# Matching a target maximum zone-centre phonon frequency without LO shift of SiC (zinc blende) through adjustment of the strain along [001] under uniaxial stress

For SiC (zinc blende), the strain along [001] under uniaxial stress is to be found at which the maximum zone-centre phonon frequency without LO shift equals 790.40 cm⁻¹ within 0.60 cm⁻¹. To this end, a series of calculations is performed in VASP with r2SCAN. Runs were possible at -1, 0, +1 and +2 % only, and the discussion below is confined to these settings.

A first run is made at 0 %, yielding 798.06 cm⁻¹.

The result is too high. Since one run alone does not indicate the direction in which to proceed, a further calculation follows at +2 %, which yields 790.64 cm⁻¹. The result agrees with the target of 790.40 cm⁻¹ to within the tolerance, so no further runs are required.